At which biaxial strain in the (0001) plane does the volume per atom of AlGaSbP (P3m1) come to 24.36 Å³, within 0.06 Å³? This was determined from PET-OMAD-S calculations in UPET. Only the settings 0, +1, +2 and +3 % are accessible in the present set of runs.

Starting from +2 %, we obtain 25.14 Å³. At this stage the result was too high. It is known that stretching a crystal usually gives it more volume, so 0 % was chosen next, giving 24.40 Å³. Since this result is within the tolerance, no further runs were needed. In total, the search took two runs.